The aim is to find, among 10 crystals of space group Pna2_1, a crystal whose band gap is 2.8 eV within 0.1 eV. Each candidate is calculated in turn with PBE in VASP 6.6.1. The structures used here had earlier been relaxed with PBEsol. Known for all candidates is the mean atomic mass, listed here:

| candidate | mean atomic mass (u) |
|---|---|
| MgSiN2 | 20 |
| ZnCl2 | 45 |
| LiInS2 | 46 |
| ScInN2 | 47 |
| MgGeN2 | 31 |
| NaInS2 | 50 |
| LiGaS2 | 35 |
| SiO2 | 20 |
| GaCuO2 | 41 |
| NbAsO4 | 39 |

Earlier results for crystals of space group Pna2_1 link mean atomic mass and band gap: where the mean atomic mass is higher, the band gap is mostly smaller. This rule guides the search. The first calculation, for MgSiN2, gives 4.1 eV. The result is too high. Next is MgGeN2, whose mean atomic mass is higher at 31 u, and it gives 2.8 eV. This crystal meets the target within the tolerance, which ends the search.